We are given 10 crystals of four elements and need one with a band gap of 1.50 eV, to within 0.09 eV. Candidates are calculated one by one using PBEsol in VASP. Before starting, we collect the mean nearest-neighbour distance of each candidate from earlier calculations in a table.

```
candidate	structure	mean nearest-neighbour distance (Å)
YAl4In3O12	R3	1.97
BaSr3Cu4O8	Cm	2.03
FeOsBi2I2	P2/m	2.60
SbAsTe2Se	C2	2.62
Sc6AlInN8	P-42m	2.05
Ba2FeWO6	Fm-3m	2.14
Mg3HgTe2S2	P3m1	2.56
CuAgC4N6	Amm2	1.31
NaAg2SbTe4	I-42m	2.79
Hf4TiNbN6	P3m1	2.21
```

Earlier results for crystals of four elements show that those with a larger mean nearest-neighbour distance mostly have a smaller band gap. This guides the choice of the next candidate. A first calculation on Sc6AlInN8 returns 2.16 eV. Too high, then. Next is Hf4TiNbN6, whose mean nearest-neighbour distance of 2.21 Å is larger, and it yields 0.00 eV. A straight line through the last two results puts the target at a mean nearest-neighbour distance of about 2.10 Å. Of the remaining candidates, Ba2FeWO6 (2.14 Å) comes nearest and gives 0.00 eV. In this exercise the search finds no crystal. The results so far, read with the guiding rule, narrow the mean nearest-neighbour distance of the wanted crystal to the range from 2.05 Å to 2.14 Å. No untried candidate has a value in that range. The best result, 2.16 eV, belongs to Sc6AlInN8.